The question is which of 11 crystals that contain strontium reaches a shear modulus of 72.1 GPa, with a tolerance of 3.0 GPa. MACE-MPA-0 calculations in MACE 0.3.16 test one candidate at a time.

The table lists the formation energy for each candidate, taken from earlier calculations.

| candidate | structure | formation energy (eV/atom) |
|---|---|---|
| Ba2SrHf3O9 | Pmm2 | -3.526 |
| SrSc2PbO6 | P4/mmm | -2.532 |
| Sr2TiNbO6 | P4/mmm | -3.115 |
| NaSrIn3P4 | P-43m | -0.309 |
| SrO | rock salt | -2.859 |
| SrSc2ZrO6 | P2_1/c | -3.328 |
| BaSr2Ta3O9 | Cmmm | -3.008 |
| Sr2TiGeO6 | Fm-3m | -2.859 |
| SrCuSeO | Cmcm | -1.334 |
| SrCa3Zn2N4 | Amm2 | -0.696 |
| SrAg4PbO4 | C2 | -0.950 |

Earlier results for crystals that contain strontium show that those with a higher formation energy mostly have a lower shear modulus, and this guides the choice.

Calculated first, SrSc2PbO6 gives a shear modulus of 43.0 GPa.

That is too low, so a crystal with a lower formation energy comes next: Ba2SrHf3O9, with -3.526 eV/atom. It gives 96.1 GPa.

A straight line through the last two results puts the target at a formation energy of about -3.077 eV/atom. Of those left, Sr2TiNbO6 comes nearest (-3.115 eV/atom), and it gives 90.2 GPa.

That is too high, so a crystal with a higher formation energy comes next: SrO, with -2.859 eV/atom. It gives 56.6 GPa.

The last two results, joined by a straight line, suggest a formation energy of about -2.977 eV/atom. Among the remaining crystals, BaSr2Ta3O9 at -3.008 eV/atom is closest. It gives 70.9 GPa.

This crystal is the one that was looked for, so the search ends here.